## A crystal with a chosen elastic constant C33 among crystals that contain tin

We looked for a crystal among 8 crystals that contain tin whose elastic constant C33 is 42.65 GPa, within 4.00 GPa, calculating one candidate at a time using rVV10 in VASP 6.6.1.

For reference, here is the formation energy of every candidate, taken from previous calculations.

```
candidate	structure	formation energy (eV/atom)
ZnSnO2	P4mm	-1.28
GeSnSe2	P4/mmm	-0.35
BaSnO2	P4mm	-2.07
GeSnO2	P4/nmm	-1.34
GeSnS2	P4/mmm	-0.46
GeSnTe2	P4/mmm	-0.19
TiSnPb2O6	P4mm	-2.04
MgSnO2	P4mm	-1.94
```

The choice is guided by earlier results for crystals that contain tin. In these, crystals with a higher formation energy mostly also have a higher elastic constant C33. A first calculation for GeSnS2 yields an elastic constant C33 of 139.01 GPa. Above the target, so the search turns to a lower formation energy. For MgSnO2, with a formation energy of -1.94 eV/atom, the result is 18.50 GPa. The value falls short, which points to a crystal with a higher formation energy. Next is GeSnO2 (-1.34 eV/atom), giving 40.09 GPa. So this is the crystal we were after, and no further candidates need checking.